The question is which of 10 crystals that contain yttrium reaches a formation energy of −1.40 eV/atom, to within 0.04 eV/atom. Each candidate is calculated in turn using PBE in VASP 6.6.1. Values of volume per atom from earlier calculations are collected for all candidates in the following table.

| candidate | volume per atom (Å³) |
|---|---|
| Y5Al2Co2 (Pbam) | 22.79 |
| YSc6InN8 (Pmm2) | 12.14 |
| YAuH2O4 (Pm) | 11.14 |
| Y2CoSi2 (C2/m) | 18.85 |
| YScInN3 (Cmmm) | 13.22 |
| LiY2Zn8In (Pmmm) | 18.63 |
| YTaPb2S6 (C2/m) | 24.65 |
| YScInN3 (Pm) | 13.15 |
| YGe2Pb2 (P-3m1) | 28.97 |
| La3YAl8 (P-4m2) | 21.98 |

The choice was guided by earlier results for crystals that contain yttrium, among which those with a larger volume per atom mostly also have a higher formation energy. Starting with LiY2Zn8In, the calculated formation energy is −0.27 eV/atom. The result is above the target, so we choose a crystal with a smaller volume per atom, namely YAuH2O4 (11.14 Å³). It gives −1.38 eV/atom. This is within the tolerance, and the search ended after two runs with this crystal.